The task is to find which of 14 crystals of space group C2 has a static permittivity of 17.01, within 0.50. The static permittivity is calculated for one candidate at a time with PBE in VASP. The table below lists the minimum direct gap of the candidates, taken from previous calculations.

| candidate | minimum direct gap (eV) |
|---|---|
| Si3CO8 | 5.8 |
| AlGaN2O8 | 4.2 |
| SiO2 | 5.6 |
| ScInSi2O7 | 3.5 |
| MgSi2SnO7 | 3.3 |
| Si3SnO8 | 3.4 |
| Mg2Se3C2O3 | 2.3 |
| Y2TaNbO8 | 4.0 |
| HfSi2O6 | 5.3 |
| Si3GeO8 | 4.7 |
| TiGe2O6 | 4.1 |
| SiGe3O8 | 3.6 |
| Si2CO6 | 6.2 |
| Cd4P6ICl | 1.5 |

Previous results for crystals of space group C2 point to an opposing tendency, namely that a larger minimum direct gap mostly accompanies a lower static permittivity. This informs the choice.

1. First, TiGe2O6 was calculated, giving 6.68.
2. Too low. Following the rule of thumb, Cd4P6ICl was chosen next for its smaller minimum direct gap of 1.5 eV, and it gave 16.90.

The result matches the target of 17.01, so this is the crystal that was looked for. The search took two runs.